The search covers 8 crystals that contain oxygen, with the aim of finding a band gap of 2.70 eV (tolerance 0.10 eV). Candidates were calculated one after another with PBEsol in Quantum ESPRESSO. The mean atomic mass of each candidate, known beforehand, is listed below.

```
candidate	structure	mean atomic mass (u)
KScSn2O6	P4/mmm	42
ZrHfTi2O8	Cm	41
TiC2O6	C222	19
Li3VO4	Pmn2_1	17
VGaO3	R-3	34
RbGaSeO	Pmm2	63
Ga2InCu3O6	C2/m	45
Zn5NiO6	P3m1	40
```

Earlier results for crystals that contain oxygen show that those with a higher mean atomic mass mostly have a smaller band gap. This trend guided the choice of candidates. Starting with KScSn2O6, the band gap comes out as 1.56 eV. Too low. Moving to a lower mean atomic mass, the next candidate is VGaO3 (34 u), which yields 0.00 eV. The result for VGaO3 moved away from the target, contrary to the rule of thumb, so the mean atomic mass alone does not determine the outcome. The search was continued. Since the value falls short of the target, Li3VO4 was taken next because of its lower mean atomic mass of 17 u. The result is 4.02 eV. A straight line through the last two points reaches the target at a mean atomic mass of about 23 u. Among the candidates not yet calculated, TiC2O6 (19 u) is closest and yields 2.77 eV. The result matches the target of 2.70 eV within the tolerance, so this is the crystal sought.